Search over biaxial strain in the (11-20) plane for a target density in LiTiS2 (P-3m1)

The following runs, performed with PBE in SIESTA, seek the biaxial strain in the (11-20) plane that brings the density of LiTiS2 (P-3m1) to 3.116 g/cm³, with a tolerance of 0.006 g/cm³. Calculations are available only at the following settings: -0.8, 0, +0.8 and +1.6 %.

At +1.6 %, the initial calculation yields 3.004 g/cm³.

So far the result is too low. It is known that stretching a crystal usually lowers its density. The search therefore moves to 0 %, which yields 3.080 g/cm³.

A straight line through the last two runs reaches the target at about -0.76 %. The nearest available setting is -0.8 %, which gives 3.118 g/cm³.

This value meets the target of 3.116 g/cm³ within the tolerance, which concludes the search.